Screening crystals of space group Pm-3n by density

The task is to find which of 16 crystals of space group Pm-3n has a density of 2.17 g/cm³, to within 0.40 g/cm³. We work through the candidates one by one. The calculations use r2SCAN in the unnamed code.

Below is the known mean atomic mass for each candidate.

\begin{tabular}{lr}
\hline
candidate & mean atomic mass (u) \\
\hline
Rb & 85.5 \\
Nb3Pb & 121.5 \\
Sr & 87.6 \\
Sc & 45.0 \\
Ir & 192.2 \\
V3Ge & 56.4 \\
Ti3Pt & 84.7 \\
Cd3O & 88.3 \\
Li & 6.9 \\
Ca3Ti & 42.0 \\
Ga & 69.7 \\
Mo & 96.0 \\
V & 50.9 \\
La & 138.9 \\
Se & 79.0 \\
Sn & 118.7 \\
\hline
\end{tabular}

Among crystals of space group Pm-3n, a higher mean atomic mass mostly goes with a higher density. This is known from earlier results. It guided my choice.

Our first candidate is Rb, with a calculated density of 1.48 g/cm³. The value is too low, so the next crystal needs a higher mean atomic mass. We try Cd3O (88.3 u) and get 8.08 g/cm³. This is too high. So we pick a crystal with a lower mean atomic mass: Sr, with 87.6 u. It gives 2.56 g/cm³. The target is met by Sr, at 2.56 g/cm³. In total we made three runs.